Task: set the biaxial strain in the (100) plane so that the volume per atom of ZrPtS4 (C2/m) is 20.51 Å³, within 0.04 Å³. Method: PET-OMat-S+D3(BJ). Program: UPET. The choice of setting is limited to -1.5, -0.75, 0, +0.75 and +1.5 %.

First run at 0 %. Result: 20.14 Å³. The value is too low. We know that stretching a crystal usually gives it more volume. So we move to +0.75 %. The result is 20.35 Å³.

A linear estimate from the last two runs gives about +1.32 %. The run is made at +1.5 %, the nearest setting. Result: 20.53 Å³. This matches 20.51 Å³ within the tolerance. The search stops after three runs.

The table gives every run in sequence.

```
strain (%)  volume per atom (Å³)
0                          20.14
0.75                       20.35
1.5                        20.53
```